Using GPAW and HSE06@PBE, we sought the biaxial strain in the (0001) plane at which the band gap of BN (P6_3/mmc) comes to 4.654 eV, with a tolerance of 0.010 eV. The geometries come from an earlier rev-vdW-DF2 relaxation. Runs are available only at -1.5, -0.75, 0, +0.75 and +1.5 %.

The run at 0 % comes first and gives 4.772 eV. Since the value is too high and one run leaves the direction open, we test -1.5 % and get 4.904 eV. A linear estimate from the last two runs puts the target at about +1.34 %, so we run the closest setting, +1.5 %, and get 4.652 eV. The target, 4.654 eV, is met within tolerance, and the search ends.

The table lists every run above in order.

| strain (%) | band gap (eV) |
|---|---|
| 0 | 4.772 |
| -1.5 | 4.904 |
| 1.5 | 4.652 |